We look for a crystal with a lattice parameter a of 5.6321 Å, within 0.0200 Å, among 11 crystals of space group I4/m. Candidates are calculated one at a time with PBEsol, using CP2K.

Below is a table of the candidates and their known mean atomic mass.

| candidate | mean atomic mass (u) |
|---|---|
| Sr2NbBiO6 | 57 |
| Mg2ZrHfO6 | 41 |
| Ba2ZrPbO6 | 67 |
| Ca2TaAlO6 | 38 |
| ZrHfPb2O6 | 78 |
| Ga2Te5 | 111 |
| Sr2SnPbO6 | 60 |
| Sr2NbSnO6 | 48 |
| Sr2ZrHfO6 | 54 |
| Sr2HfSnO6 | 57 |
| Sr2NbSbO6 | 49 |

In earlier results for crystals of space group I4/m, the mean atomic mass and the lattice parameter a mostly rise together, so that a higher mean atomic mass tends to mean a larger lattice parameter a. The candidates are picked with this in mind. We start with Mg2ZrHfO6, which gives 5.5549 Å. That is too low. A candidate with a higher mean atomic mass is needed, so Sr2NbSbO6 (49 u) comes next and gives 5.8224 Å. The result is above the target. We therefore move to a crystal with a lower mean atomic mass, namely Sr2NbSnO6 (48 u), which gives 5.7828 Å. The search stops here. Based on the results collected and the rule used for the search, the crystal we are looking for should have a mean atomic mass between 41 u and 48 u, but no candidate that has not yet been tried lies in that interval. The nearest value found was 5.5549 Å, for Mg2ZrHfO6.